# Finding the pressure that gives CdTe (rock salt) a target shortest interatomic distance

For CdTe (rock salt), the pressure is varied until the shortest interatomic distance reaches 2.974 Å within 0.005 Å. Each run is a PBEsol calculation in the unnamed code. Results are available for -2, -1, 0, 0.3, 0.7, 1.5, 5, 7.5 and 10 GPa, and nowhere in between.

A first calculation at 0.7 GPa yields 2.987 Å. So far the result is too high, and pressure usually brings the atoms closer together. This points to 10 GPa as the next setting. It gives 2.872 Å. Following a straight line through the last two points, the target should be reached near 1.75 GPa. At 1.5 GPa, the closest available setting, the result is 2.975 Å. With the target of 2.974 Å met within the tolerance, the search ends.